Which of 15 crystals that contain arsenic has a band gap of 2.231 eV, within 0.060 eV? The band gap is calculated with G0W0@PBE in VASP 6.6.1, one candidate at a time. Before these calculations, the structures were relaxed with PBE, which is not the method used here.

The following table lists the mean atomic mass of each candidate, which is already known.

| candidate | structure | mean atomic mass (u) |
|---|---|---|
| Tl3AsSe2S | Cm | 125 |
| AlGaAsP | I2_12_12_1 | 51 |
| In4AsP3 | P-43m | 78 |
| In4AsP3 | Amm2 | 78 |
| Al3Ga3AsP5 | P1 | 43 |
| Al3GaAs2P2 | Pm | 45 |
| AlGaSbAs | P3m1 | 73 |
| Al2Ga3As4P | Cm | 59 |
| Ga4As3P | R3m | 67 |
| BaPbAsI | Pmm2 | 137 |
| BAs | wurtzite | 43 |
| Li2TaAsO6 | P4/m | 37 |
| GaAl3As4 | Pm | 56 |
| AlGa2As2P | Imm2 | 58 |
| Ga3SbAsP | Cm | 73 |

For crystals that contain arsenic, previous results indicate that the band gap is mostly smaller where the mean atomic mass is higher. Candidates are chosen accordingly.

The calculation for AlGaAsP, the first candidate, gives a band gap of 1.978 eV. As the value is below the target, Li2TaAsO6 is tried next, having a lower mean atomic mass (37 u). It yields 2.268 eV. The crystal therefore meets the requirement, and the search stops after two runs.